We want the pressure at which the lattice parameter b of ZrSi2O6 (C222) reaches 9.83 Å, within 0.02 Å. PBEsol calculations in the unnamed code answer this. We can run the calculation only at 0, 2, 4 and 8 GPa.

Run one uses 0 GPa and yields 9.91 Å.

Here pressure usually shortens the lattice parameters. Our result is too high, so 4 GPa is the sensible next step. It yields 9.72 Å.

A straight line through the last two runs reaches the target at about 1.7 GPa. The nearest available setting is 2 GPa. It gives 9.82 Å.

That is close enough to 9.83 Å, and we stop here after three runs.